## Screening crystals that contain tantalum by formation energy

We look among 8 crystals that contain tantalum for one whose formation energy is -0.29 eV/atom, to within 0.07 eV/atom. Each candidate is calculated separately with PET-OMAD-S in UPET.

Earlier calculations give the volume per atom for each candidate, as follows.

| candidate | volume per atom (Å³) |
|---|---|
| TaNbRh6 (P4/mmm) | 14.20 |
| TaSi5Ge6 (C2) | 22.02 |
| ZrTaN2 (P-6) | 11.85 |
| Ta3As2P (Cmcm) | 16.56 |
| TaGe2Pb (Pmm2) | 25.03 |
| Ta2SiGe (Pmmm) | 15.95 |
| TiTaN2 (I4_1/amd) | 9.92 |
| ScTaS2 (P-6m2) | 19.29 |

The choice is guided by earlier results for crystals that contain tantalum, in which a larger volume per atom mostly meant a higher formation energy.

Starting with TiTaN2, we get a formation energy of -1.56 eV/atom. Below target. Next is ScTaS2, with a larger volume per atom of 19.29 Å³. Result: -1.06 eV/atom. The value falls short. A larger volume per atom should help, so TaGe2Pb, at 25.03 Å³. It gives 0.68 eV/atom. Join the last two results with a straight line and the target falls at a volume per atom near 21.83 Å³. We take TaSi5Ge6, with 22.02 Å³, and get 0.27 eV/atom. After four runs, the search ends without a match. The rule behind the search, together with the results, puts the volume per atom of the wanted crystal between 19.29 Å³ and 22.02 Å³, and no candidate we have not yet tried lies in that interval. The nearest result was for TaSi5Ge6, with 0.27 eV/atom.